### ScCo3B2 (P6/mmm): finding the right share of B replaced by C for a target lattice parameter a

This search looks for the share of B replaced by C that brings the lattice parameter a of ScCo3B2 (P6/mmm) to 4.9066 Å (tolerance 0.0006 Å). Calculations use MACE-MPA-0 in MACE 0.3.16. The available settings are limited to 0, 8.33, 16.67 and 25 %, and the answer must be sought among these.

First run at 8.33 %: 4.9134 Å.
Too high so far. To see which direction helps, a second run at 25 %: 4.9042 Å.
Since 8.33 % and 25 % bracket the target, 16.67 % is next. Result: 4.9063 Å.
That is within the tolerance, so the search stops here after three runs.
By interpolation between runs, 4.9066 Å exactly would sit at about 16.32 %.